At which share of Ge replaced by Si does the mean nearest-neighbour distance of Ge (diamond) come to 2.3744 Å, within 0.0030 Å? This is answered with SCAN in VASP 6.6.1. The calculations cover only the settings 0, 12.5, 62.5, 75 and 100 %.

The first run, at 0 %, gives 2.4600 Å. Too high a result at the end of the range leaves only one direction open. The first run gave such a result. The next run therefore uses 62.5 %. It yields 2.3737 Å. This is within the tolerance. The search ends here.